## Search among crystals of space group Fm-3m for a given effective hole mass

Among 9 crystals of space group Fm-3m, one is sought whose effective hole mass lies within 0.010 mₑ of 0.224 mₑ. The effective hole mass is obtained candidate by candidate from PBEsol calculations in GPAW 26.7.0.

The following table gives, for each candidate, the band gap as found in earlier calculations.

| candidate | band gap (eV) |
|---|---|
| Na2LuAgI6 | 1.902 |
| MgZnTl2H6 | 0.645 |
| Rb2KAsCl6 | 3.371 |
| Rb2LuAgI6 | 1.991 |
| Cs2LuAgI6 | 1.984 |
| K2LuAgI6 | 1.993 |
| Mg6SiTe2C | 0.698 |
| Li3Bi | 0.409 |
| Cs2AgBiBr6 | 1.068 |

Within crystals of space group Fm-3m, earlier work shows that a larger effective hole mass is mostly found together with a larger band gap, and candidates are chosen accordingly.

Rb2KAsCl6 is taken first. Its effective hole mass is 1.475 mₑ. The result exceeds the target. The next candidate is therefore Li3Bi, whose band gap is smaller at 0.409 eV, and it yields 0.220 mₑ. The result falls within the tolerance of the target, so this is the crystal being sought.